A screen of crystals that contain indium for a chosen effective electron mass

This search asks which of 11 crystals that contain indium reaches an effective electron mass of 0.409 mₑ, within 0.010 mₑ. The effective electron mass is computed for a single candidate at each step, with LDA in FLEUR MaX-R8.1. The geometries used here come from an earlier relaxation with PBEsol. For each candidate, the minimum direct gap is known from earlier calculations and appears below.

```
candidate,structure,minimum direct gap (eV)
ScInN2,R3m,1.4
ScInN2,C2/m,1.4
ScIn2N3,P-3m1,1.2
Sc4InN5,R-3m,1.3
Al3InN4,P3m1,1.5
Y2ScInN4,R3m,1.4
Sc2Al2InN5,R-3m,2.2
Y2InN3,P-3m1,1.9
ScInO3,R32,3.1
SrLaInO4,I4mm,3.6
AlGaInN3,P3m1,0.9
```

We let earlier results for crystals that contain indium guide the choice. In those, the ones with a larger minimum direct gap mostly have a larger effective electron mass.

The search begins with Al3InN4, which gives 0.271 mₑ.

Since the result is below the target, we pick a crystal with a larger minimum direct gap, namely Sc2Al2InN5 (2.2 eV). It gives 0.534 mₑ.

The last two results, joined by a straight line, call for a minimum direct gap of about 1.9 eV. We take Y2InN3, the nearest remaining match at 1.9 eV, and get 0.415 mₑ.

That meets the target of 0.409 mₑ, and this crystal is the one we were after.